Aim: to find which of 13 crystals of three elements has a mean nearest-neighbour distance of 2.52 Å, within 0.02 Å. The mean nearest-neighbour distance is calculated with PET-OMat-S in UPET, one candidate at a time. Below is the known mean atomic mass of every candidate.

| candidate | structure | mean atomic mass (u) |
|---|---|---|
| MgNi2O3 | P-3m1 | 31.61 |
| CoNi2Cu2 | R-3m | 60.68 |
| Mg2SeS | Ima2 | 39.91 |
| YAlN2 | R3m | 35.98 |
| NbGaBi | Cc | 123.87 |
| Ca2CuGe | Amm2 | 54.08 |
| HfNbGe2 | R-3m | 104.16 |
| MgZnS2 | Cm | 38.45 |
| ZrTiC2 | R-3m | 40.78 |
| Si3Ge5Sn2 | Cm | 68.48 |
| Co3Ni3Mo2 | Pmmm | 68.10 |
| NiMoSi4 | R-3m | 44.50 |
| Mg5TeSe4 | I-4m2 | 56.50 |

Earlier work on crystals of three elements shows that a higher mean atomic mass is mostly found together with a larger mean nearest-neighbour distance, and this is used to direct the search.

The calculation of CoNi2Cu2, as first candidate, yields 2.48 Å. Since the value lies below the target, Co3Ni3Mo2 is chosen for its higher mean atomic mass of 68.10 u. Its result is 2.51 Å. This crystal is therefore the one sought, and no further candidates are examined.